A search among crystals that contain arsenic for a given band gap

We look among 11 crystals that contain arsenic for one with a band gap of 4.835 eV, within 0.090 eV. The band gap is calculated for one candidate at a time, with LAK in VASP. All geometries had been optimized with PBEsol before this work. Below, each candidate appears with its known mean atomic mass.

| candidate | structure | mean atomic mass (u) |
|---|---|---|
| Al3BAs4 | Amm2 | 48.9 |
| Al3BiAs2 | I-4m2 | 73.3 |
| In2CuAsS2 | I-4m2 | 72.0 |
| Zn3As2 | Pn-3m | 69.2 |
| Ga5SbAs6 | Pmm2 | 76.7 |
| Al6SbAsP4 | Pm | 40.2 |
| Al4SbAs2P | Pm | 51.3 |
| NaLiAsPN4 | I-4 | 24.0 |
| ZnPtAs2 | R3m | 102.6 |
| Al6SbAsP4 | Cm | 40.2 |
| Al2AsP | F-43m | 40.0 |

Earlier results for crystals that contain arsenic show that a higher mean atomic mass mostly goes with a smaller band gap. This guides the choice.

1. The search begins with Al3BiAs2, which gives 1.316 eV.
2. Below the target, the search moves to a lower mean atomic mass and takes Al2AsP (40.0 u). This gives 2.148 eV.
3. Since this is too low, a crystal with a lower mean atomic mass is taken next: NaLiAsPN4, with a mean atomic mass of 24.0 u, which gives 4.871 eV.

The tolerance is met. The search is complete after three runs.